Among 12 crystals of two elements, the aim is to find one with a mean nearest-neighbour distance of 2.450 Å, within 0.040 Å, by calculating the mean nearest-neighbour distance with PBE in Quantum ESPRESSO for one candidate after another.

Each candidate's mean atomic mass is known beforehand and appears in the table below.

```
candidate             mean atomic mass (u)
NiCu (P4/nmm)                        61.12
SiGe (NiAs type)                     50.36
NaS (P6_3/mmc)                       27.52
InN (WC type)                        64.41
Al3Pd2 (P-3m1)                       58.76
Mo3B2 (P4/mbm)                       61.89
GePb (zinc blende)                  139.91
SnI2 (rutile)                       124.17
Rb2Te (antifluorite)                 99.51
SnO2 (Pa-3)                          50.24
SiGe9 (R3m)                          68.18
SiO2 (P2_12_12_1)                    20.03
```

For crystals of two elements, earlier results indicate that the mean nearest-neighbour distance is mostly larger where the mean atomic mass is higher. The search uses this as a guide.

To begin with, InN is calculated and yields 2.393 Å. Next, because the value is too low, comes SiGe9, whose mean atomic mass of 68.18 u is higher. Its result is 2.470 Å. The target of 2.450 Å is met by SiGe9, which gives 2.470 Å.